Goal: among 12 crystals of three elements, one with a Fermi velocity of 6.6 ×10⁵ m/s, within 0.2 ×10⁵ m/s. Candidates run one by one with AM05 in SIESTA 5.4.2. All structures had been relaxed with r2SCAN before these calculations.

The candidates, with mean atomic mass as already known:

```
candidate,structure,mean atomic mass (u)
VGaS2,R-3m,46.20
FePdO2,R-3m,48.57
HfMoN2,P-6m2,75.61
VGaSe2,R-3m,69.65
SrCuO2,P4/mmm,45.79
SrLiO2,P4/mmm,31.64
CoPdO2,R-3m,49.34
AuPd2Sn,Heusler,132.13
SrAgO2,P4/mmm,56.87
MnPd2Sn,Heusler,96.62
CuPdO2,R-3m,50.49
NbVC,P3m1,51.95
```

For crystals of three elements, earlier results link a higher mean atomic mass mostly to a higher Fermi velocity, which guides the next choice.

Run 1 is FePdO2, with Fermi velocity at 1.5 ×10⁵ m/s.

The value lies below the target, and a candidate with a higher mean atomic mass is taken: AuPd2Sn (132.13 u), which gives 9.1 ×10⁵ m/s.

Linear estimate from the last two results: mean atomic mass about 104.64 u. Closest remaining is MnPd2Sn, at 96.62 u, giving 6.7 ×10⁵ m/s.

This crystal meets the target of 6.6 ×10⁵ m/s within tolerance. Search ends.